## Tuning the lattice parameter b of Ni7PtSi8 (Cm) by pressure

At which pressure does the lattice parameter b of Ni7PtSi8 (Cm) reach 6.7110 Å, within 0.0040 Å? Calculations with PBE in VASP answer this. The available settings are limited to 0, 2.5, 5 and 7.5 GPa.

The search starts at 5 GPa, with a result of 6.6814 Å. The value so far is too low. Since pressure usually shortens the lattice parameters, the next run uses 2.5 GPa, which gives 6.7108 Å. This meets the target within the tolerance. The search ends after two runs.